The search covers 8 point defects in crystals that contain platinum. The goal is a defect formation energy within 0.100 eV of 2.854 eV, computed with LDA in the unnamed plane-wave code for one candidate after another.

From earlier calculations, the candidates have the following maximum shifts of a host atom:

| candidate | crystal structure | defect | max. shift of a host atom (Å) |
|---|---|---|---|
| Cu4Pt | R-3m | Pt vacancy, cell of 34 atoms | 0.1 |
| Nb2PtIrMo4 | Pm | Mo-on-Nb antisite (site 2 of 2), cell of 32 atoms | 0.1 |
| Pt2SiGe | Pmc2_1 | Si-on-Pt antisite (next to 2 Ge, 4 Pt and 4 Si), cell of 32 atoms | 0.3 |
| PdPtSiGe | Pm | Ge vacancy (next to 2 Pd, 4 Pt and 2 Si), cell of 31 atoms | 0.1 |
| HgPt2Se3 | P-3m1 | Se vacancy, cell of 35 atoms | 0.2 |
| Fe3CoNiPt | P3m1 | Co-on-Fe antisite (next to 3 Co, 6 Fe, 3 Ni and 2 Pt), cell of 36 atoms | 0.0 |
| BaPtP | P2_13 | Ba vacancy, cell of 23 atoms | 0.2 |
| MnCoNi3Pt3 | P-4m2 | Pt-on-Ni antisite (next to 2 Co, 2 Mn, 2 Ni and 6 Pt), cell of 32 atoms | 0.1 |

The choice follows a trend from earlier results for point defects in crystals that contain platinum: where the maximum shift of a host atom is larger, the defect formation energy is mostly higher as well.

The first candidate is the Co-on-Fe antisite in Fe3CoNiPt, with a defect formation energy of -0.067 eV. To raise the value, the next choice has a larger maximum shift of a host atom: the Se vacancy in HgPt2Se3, with 0.2 Å, giving 2.856 eV. This crystal is the match, and the search concludes.